Crystals of space group Pm screened by longitudinal speed of sound

Here we search 10 crystals of space group Pm for a longitudinal speed of sound of 6.503 km/s. The tolerance is 0.100 km/s. We calculate one candidate after the other with PET-MAD-S 1.6+D3(BJ) in UPET. From earlier calculations, each candidate has a known mean nearest-neighbour distance. The table collects them.

| candidate | mean nearest-neighbour distance (Å) |
|---|---|
| Y3AlGa3InN8 | 2.005 |
| Si4GeSnN8 | 1.755 |
| TaSbO5 | 1.918 |
| Ga4AsP3 | 2.358 |
| YAlGa3In3N8 | 1.992 |
| Ba5Sr3Zn4S12 | 2.588 |
| In4Se3S | 2.601 |
| Al4AsP3 | 2.371 |
| In4AsP3 | 2.553 |
| In3SbAsP | 2.609 |

Earlier results for crystals of space group Pm show that those with a larger mean nearest-neighbour distance mostly have a lower longitudinal speed of sound. We use this to guide the choice.

First up is Si4GeSnN8, with a longitudinal speed of sound of 8.460 km/s. We are above the target. So we look for a larger mean nearest-neighbour distance. Y3AlGa3InN8, at 2.005 Å, gives 6.178 km/s. A linear estimate through the last two points gives a mean nearest-neighbour distance of about 1.969 Å. Among the remaining crystals, YAlGa3In3N8 is nearest (1.992 Å). We get 6.374 km/s. We are below the target. So we look for a smaller mean nearest-neighbour distance. TaSbO5, at 1.918 Å, gives 6.564 km/s. So the search ends here, after four runs. This is the crystal we wanted.